Finding a target band gap among crystals that contain calcium

Which of 15 crystals that contain calcium has a band gap of 2.94 eV, within 0.20 eV? This is answered by calculating the band gap of one candidate at a time, with HSE06 in VASP. Structural relaxation was done beforehand with PBEsol, and the values here were calculated on those structures. The search uses the mean atomic mass of each candidate, already known and given in this table.

| candidate | structure | mean atomic mass (u) |
|---|---|---|
| CaTi2ZnO6 | P4/mmm | 30 |
| CaBrF | P4/nmm | 46 |
| Ca4GeBr4 | P-43m | 61 |
| Ca2TiRuO6 | Pmm2 | 33 |
| Ca3AsN | Pnma | 42 |
| Ca3Sb2 | P-3m1 | 73 |
| Ca2RuH6 | Fm-3m | 21 |
| Ca2MgSe3 | Immm | 57 |
| CaZn2As2 | P-3m1 | 64 |
| Ca3Bi2 | P-3m1 | 108 |
| CaSe | rock salt | 60 |
| Ca3BiP | Pmm2 | 72 |
| Ca2ZrHfO6 | Fm-3m | 45 |
| Ca2TiMnO6 | Fm-3m | 28 |
| CaCrO4 | I4_1/amd | 26 |

Among crystals that contain calcium, earlier results suggest that the band gap mostly falls as the mean atomic mass rises. The search uses this to choose the next candidate.

The first candidate is Ca2MgSe3, and its band gap comes out as 3.20 eV.

Too high, so the next choice is CaSe, whose mean atomic mass is higher (60 u). The result is 2.96 eV.

It matches the target of 2.94 eV, so the search ends here.